For W2Se3S (single layer) I look for the biaxial strain in its plane that brings the mean nearest-neighbour distance to 2.527 Å within 0.001 Å. The runs are PBE calculations done in GPAW. For this question I am restricted to runs at -0.5, 0, +0.5 and +1 %.

Beginning with 0 %, I get 2.524 Å. So far the result is too low. It is known that stretching a crystal usually moves its atoms apart. This points me to +1 %, and that run gives 2.530 Å.

From the last two runs, a straight line points to about +0.50 %. At +0.5 %, the nearest available setting, the result is 2.527 Å. With this value inside the tolerance, the search is complete after three runs.

I list all runs described above in the order in which I made them.

```json
[
  {"strain (%)": 0, "mean nearest-neighbour distance (Å)": 2.524},
  {"strain (%)": 1, "mean nearest-neighbour distance (Å)": 2.530},
  {"strain (%)": 0.5, "mean nearest-neighbour distance (Å)": 2.527}
]
```